Calculations with MEAM in LAMMPS were used to find the thickness of a film with (11-20) faces at which FeCo (WC type) has a mean nearest-neighbour distance of 2.417 Å, within 0.001 Å. Calculations are available only at 5, 6.2, 7.5 and 8.7 Å.

The initial run at 8.7 Å resulted in 2.432 Å. The search began at an extreme setting. That run gave a value above the target. All remaining candidates therefore lie on one side. The next run, at 6.2 Å, gives 2.417 Å. This lies within the tolerance of the target value. No further runs are needed.